This search covers 8 crystals of space group P-3m1 that contain nitrogen. The target is a Fermi velocity of 2.62 ×10⁵ m/s, within 0.10 ×10⁵ m/s, calculated with WC in FLEUR for one candidate at a time. Structural relaxation had been carried out earlier with PBEsol, not with the method of these calculations. The mean atomic mass is already known for each candidate and is listed below.

<table>
<tr><th>candidate</th><th>mean atomic mass (u)</th></tr>
<tr><td>HfTiN2</td><td>63.6</td></tr>
<tr><td>WMoN2</td><td>77.0</td></tr>
<tr><td>HfWN2</td><td>97.6</td></tr>
<tr><td>HfMoN2</td><td>75.6</td></tr>
<tr><td>Fe2N</td><td>41.9</td></tr>
<tr><td>NbMoN2</td><td>54.2</td></tr>
<tr><td>HfCrN2</td><td>64.6</td></tr>
<tr><td>TaMoN2</td><td>76.2</td></tr>
</table>

Earlier results for crystals of space group P-3m1 that contain nitrogen show that those with a higher mean atomic mass mostly have a higher Fermi velocity. This guides the choice of candidates. The search begins with TaMoN2. Its Fermi velocity is calculated as 6.15 ×10⁵ m/s. Since the result is too high, Fe2N is chosen next for its lower mean atomic mass of 41.9 u. The result is 2.55 ×10⁵ m/s. This lies within the tolerance of the target, and the crystal is the one looked for. The search ends after two runs.